This search aims to identify, among 11 films that contain arsenic, one whose ionisation energy equals 5.92 eV within 0.03 eV. The ionisation energy of each candidate is computed individually with HSE06 in VASP. Structural relaxation had been performed separately, with PBE, before the values reported here were computed.

The table below lists the band gap of each candidate, as obtained in earlier calculations.

| candidate | crystal structure | film | band gap (eV) |
|---|---|---|---|
| AlGaInAs3(11-20) | P3m1 | 6.2 Å | 1.01 |
| Al2InAs2P(100) | Imm2 | 6.1 Å | 1.05 |
| Al2BAs3(11-20) | P3m1 | 3.8 Å | 2.31 |
| Al4InAs2P3(010) | Cm | 6.0 Å | 1.14 |
| Al2AsP(11-20) | P3m1 | 9.9 Å | 2.36 |
| AlIn2AsP2(010) | Imm2 | 12.4 Å | 1.93 |
| AlGa2SbAs2(010) | Cm | 4.2 Å | 2.24 |
| Al2InSb2As(11-20) | P3m1 | 4.4 Å | 2.13 |
| Mg2AsI(11-20) | R3m | 8.8 Å | 2.00 |
| Ga3SbAs2(100) | I-4m2 | 8.4 Å | 1.35 |
| AlGa2Sb2As(010) | Imm2 | 6.4 Å | 0.60 |

Earlier results show a trend for films that contain arsenic: those with a larger band gap mostly have a higher ionisation energy. Candidates are chosen with this in mind.

The first candidate is AlGa2Sb2As(010), with a calculated ionisation energy of 5.12 eV. To bring the result up, a candidate with a larger band gap is needed. The next calculation is for Al2BAs3(11-20), with a band gap of 2.31 eV, and gives 5.94 eV. This crystal is therefore the one sought, and the search ends here.